## Crystals that contain yttrium: selection of a candidate by electronic permittivity

Among 11 crystals that contain yttrium, one with an electronic permittivity within 0.2 of 9.1 is sought. Calculations are performed with PBEsol in VASP 6.6.1 for a single candidate at a time. The table below lists the minimum direct gap of the candidates, taken from earlier calculations.

```
candidate  structure  minimum direct gap (eV)
RbYTe2          R-3m                     2.01
YAl3N4            Cm                     2.99
Y2MgS4        spinel                     1.69
YAlP2           P3m1                     1.52
Y2ScAlO6       P-6m2                     3.10
YGaInN3         P3m1                     1.40
YTaO4           C2/c                     4.08
Y2ScGaN4         R3m                     1.30
Y2C3N6          C2/m                     2.55
LiYSe2          R-3m                     2.56
YAlO3           P3m1                     3.05
```

For crystals that contain yttrium, earlier results indicate that the electronic permittivity is mostly lower where the minimum direct gap is larger. This trend is used to choose the next candidate.

Starting with Y2ScGaN4, one obtains an electronic permittivity of 10.7. The value is above the target. A larger minimum direct gap is therefore sought, and RbYTe2 (2.01 eV) is calculated next, giving 6.8. According to a linear estimate based on the last two results, the target corresponds to a minimum direct gap of about 1.59 eV. YAlP2, at 1.52 eV, is the closest candidate remaining and gives 9.0. Accordingly, this is the crystal sought, and the search is concluded.